I looked for a crystal among 13 crystals that contain gold with a mean nearest-neighbour distance of 2.74 Å, give or take 0.02 Å. Each candidate was calculated in turn with PBEsol in VASP. The table below lists the mean atomic mass of each candidate, which was already known.

| candidate | mean atomic mass (u) |
|---|---|
| InAg2Au (P4/mmm) | 132 |
| AuSb4 (Ccce) | 137 |
| CuAgAuSn (Pmmm) | 122 |
| CdAu2SiSe4 (I-4) | 106 |
| Au2Pd10SeS (I4/mmm) | 112 |
| GaInAu2S6 (P1) | 77 |
| RbKAu2O4 (Amm2) | 73 |
| LiMg2Au (R-3m) | 63 |
| K2YAuCl6 (Fm-3m) | 58 |
| Au3Pd3Sn2 (Amm2) | 143 |
| ErNi4Au (F-43m) | 100 |
| Nb3Au5 (Im-3m) | 158 |
| MgAu (NiAs type) | 111 |

Earlier results for crystals that contain gold show that those with a higher mean atomic mass mostly have a larger mean nearest-neighbour distance. I used this to guide the choice.

The first candidate is CdAu2SiSe4, and its mean nearest-neighbour distance comes out as 2.43 Å. To bring the value up I chose Au3Pd3Sn2, with a higher mean atomic mass (143 u). It gives 2.81 Å. The linear estimate from the last two points gives a mean atomic mass of about 136 u. Of the remaining crystals, AuSb4 comes closest at 137 u, with 2.81 Å. To bring the value down I chose InAg2Au, with a lower mean atomic mass (132 u). It gives 2.89 Å. InAg2Au did not follow the rule of thumb and moved away from the target, so mean atomic mass alone does not decide it. The search goes on. To bring the value down I chose MgAu, with a lower mean atomic mass (111 u). It gives 2.73 Å. That matches the target of 2.74 Å within the tolerance, so this crystal is the one, found after five runs.